### Crystals that contain iron screened for a prescribed volume per atom

A volume per atom of 17.82 Å³, within 0.40 Å³, is the target of this search among 14 crystals that contain iron. For each candidate, the volume per atom is obtained from a separate PBE calculation in VASP 6.6.1.

The following table gives the known mean atomic mass of every candidate.

```
candidate       structure  mean atomic mass (u)
PrFe3Ni              Pnma                 73.43
PrFe6Ge6             Cmcm                 70.14
Er5Fe2Pb           I4/mcm                144.40
Sm2Fe2MoGe4        P2_1/c                 88.76
FeSi3               Fm-3m                 35.02
NdFe4C               Pnma                 63.27
NdFe4C4            P4_2/n                 46.18
Fe2CoO4             F-43m                 33.52
MnFe2Ni              Pmmm                 56.33
YFe10Mo2             Immm                 64.56
ErFe2C2              Fddd                 60.59
Er2Fe3Sn5            Ibam                109.56
Li4Fe3MoP4           Amm2                 34.60
NbFeSb       half-Heusler                 90.17
```

Earlier results for crystals that contain iron show that those with a higher mean atomic mass mostly have a larger volume per atom. This is used to guide the choice of candidates. For PrFe3Ni, the first candidate, the calculated volume per atom is 16.19 Å³. This result is below the target, so a crystal with a higher mean atomic mass is taken next: Sm2Fe2MoGe4, whose mean atomic mass is 88.76 u. It gives 17.79 Å³. The target is thereby met within the tolerance, and this crystal is taken as the one looked for.